The biaxial strain in the (11-20) plane at which GaN (wurtzite) reaches a target density

To find where the density of GaN (wurtzite) equals 6.03 g/cm³ within 0.02 g/cm³, we vary the biaxial strain in the (11-20) plane and calculate each setting with PBEsol in VASP. We compute this quantity only at 0, +1.2, +2.4 and +3.6 %.

Starting at 0 %, we obtain a value of 6.12 g/cm³. So far the value is too high. The known trend that stretching a crystal usually lowers its density points toward +1.2 %, and the run there produces 6.02 g/cm³. The result meets the tolerance, and no further runs are needed.